## Solution: choosing among crystals that contain strontium by mean nearest-neighbour distance

Out of 13 crystals that contain strontium, we want the one with a mean nearest-neighbour distance of 3.068 Å, within 0.040 Å. Calculations use PBEsol in GPAW 26.7.0 and treat one candidate at a time. For each candidate we already have the mean atomic mass, which is shown here.

| candidate | mean atomic mass (u) |
|---|---|
| BaSrHfSnO6 (P2/m) | 61.8 |
| Sr2CoWO6 (Fm-3m) | 51.4 |
| Sr2PH (P3m1) | 51.8 |
| BaSrTiSnO6 (Pmm2) | 48.8 |
| SrCdAsI (Pmm2) | 100.5 |
| SrAsNO2 (P4/mmm) | 41.7 |
| Sr2TaAlO6 (P4/mmm) | 47.9 |
| Sr2ScBiO6 (P4/mmm) | 52.5 |
| CsSrBr2Cl (Pm) | 83.2 |
| SrHfSb2Te2 (P4mm) | 127.5 |
| Sr3HfTi2O9 (P-3m1) | 45.4 |
| SrMg2Bi2 (P-3m1) | 110.8 |
| SrAl4 (I4/mmm) | 39.1 |

In earlier work on crystals that contain strontium, crystals with a higher mean atomic mass mostly had a larger mean nearest-neighbour distance. We rely on this trend, within crystals that contain strontium, to pick the next candidate.

We start with Sr2PH and obtain 2.686 Å.

The result is below target, so CsSrBr2Cl, with a higher mean atomic mass of 83.2 u, is next. It gives 3.041 Å.

That makes it the crystal we set out to find.